Crystals of space group P6/mmm: a search by density

Task: among 10 crystals of space group P6/mmm, find one with a density of 8.246 g/cm³, within 0.300 g/cm³. Each candidate is calculated in turn with PET-MAD-S 1.6 in UPET 0.3.1.

Each candidate's mean atomic mass is known in advance. It is given below.

| candidate | mean atomic mass (u) |
|---|---|
| Nb | 93 |
| LaIr3Si2 | 129 |
| YC2 | 38 |
| SrCaPt10 | 173 |
| CaAl2 | 31 |
| LaRu3B2 | 77 |
| YGe2 | 78 |
| YSi2 | 48 |
| RhPb | 155 |
| WO3 | 58 |

Earlier results for crystals of space group P6/mmm show that a higher mean atomic mass mostly goes with a higher density. We use this to choose.

Start with CaAl2. The result is 2.318 g/cm³. The result is below the target. We pick a crystal with a higher mean atomic mass. This is YGe2, at 78 u. It gives 6.060 g/cm³. Draw a straight line through the last two results. It meets the target at a mean atomic mass of about 105 u. So we try Nb, whose mean atomic mass is 93 u. It gives 8.351 g/cm³. This is the crystal we were looking for.